### Effective electron mass search among crystals that contain antimony

Goal: an effective electron mass of 0.7 mₑ, within 0.1 mₑ, among 9 crystals that contain antimony. Method PBE, program CP2K, one crystal per run. Input structures: relaxed with r2SCAN.

Band gap for each candidate, from earlier calculations:

\begin{tabular}{lrr}
\hline
candidate & structure & band gap (eV) \\
\hline
Al3Sb2As & Cm & 0.76 \\
GaAlSb2 & Cm & 0.59 \\
TlSbO3 & R-3 & 2.49 \\
Al4In2SbAs3P2 & Cm & 0.81 \\
K6NbSbSe8 & R3 & 1.49 \\
Al2GaSb3 & Imm2 & 0.78 \\
AlGaSb4N6 & Cm & 0.99 \\
K3SbSe4 & R3c & 1.41 \\
FeSbO3 & R3m & 1.00 \\
\hline
\end{tabular}

For crystals that contain antimony, earlier results give a trend: where the band gap is larger, the effective electron mass is mostly larger. The choice of candidates follows this.

Run 1, K6NbSbSe8: effective electron mass 0.5 mₑ.

To bring the result up, TlSbO3 is calculated next, with a larger band gap of 2.49 eV. It gives 0.7 mₑ.

Accepted as the crystal looked for. Total: two runs.